A search among crystals of space group Fd-3m for a wanted band gap

Among 16 crystals of space group Fd-3m, which one has a band gap of 4.018 eV, within 0.200 eV? To answer this, we calculate the band gap with PBE in CP2K, one candidate after another. The mean nearest-neighbour distance of each candidate is known from earlier calculations. The values are listed below.

| candidate | mean nearest-neighbour distance (Å) |
|---|---|
| LiZn | 2.675 |
| LiAl | 2.755 |
| La2Zr2O7 | 2.181 |
| CO2 | 1.379 |
| WS2 | 2.431 |
| La2Si2O7 | 1.982 |
| CsAlS2 | 2.715 |
| CsAlO2 | 2.186 |
| La2Hf2O7 | 2.155 |
| La2Ti2O7 | 2.079 |
| Ta2Cd2O7 | 2.053 |
| Lu2Pb2O7 | 2.215 |
| CsW2Se6 | 2.688 |
| V2Pb2O7 | 2.020 |
| In3Te4 | 2.952 |
| Al3Te4 | 2.736 |

For crystals of space group Fd-3m, earlier results indicate that the mean nearest-neighbour distance and the band gap tend to move in opposite directions. This informs which candidate to try.

A first calculation, for La2Hf2O7, gives a band gap of 4.599 eV. Too high. We move to a larger mean nearest-neighbour distance and select Lu2Pb2O7, with 2.215 Å. There the value is 0.982 eV. The result lies below the target. We therefore turn to a crystal with a smaller mean nearest-neighbour distance: La2Zr2O7, at 2.181 Å. Its value is 4.024 eV. With this result the target is met. The search ends here.